Calculations with r2SCAN in VASP 6.6.1 are used to identify the pressure that brings the mean nearest-neighbour distance of WSnO5 (Pmn2_1) to 1.871 Å, within 0.001 Å. Calculations can be performed only at the following settings: 0, 3, 6 and 9 GPa.

An initial calculation at 0 GPa yields 1.882 Å. The result so far is too high. The relation that pressure usually brings the atoms closer together determines the side on which the search continues, and the calculation at 3 GPa yields 1.876 Å. A straight line fitted to the last two values meets the target at approximately 5.5 GPa. The run at 6 GPa, the setting closest to this estimate, returns 1.871 Å. This agrees with the target within the tolerance, so no further calculation is required.

The complete set of runs is given in the table below, in chronological order.

| pressure (GPa) | mean nearest-neighbour distance (Å) |
|---|---|
| 0 | 1.882 |
| 3 | 1.876 |
| 6 | 1.871 |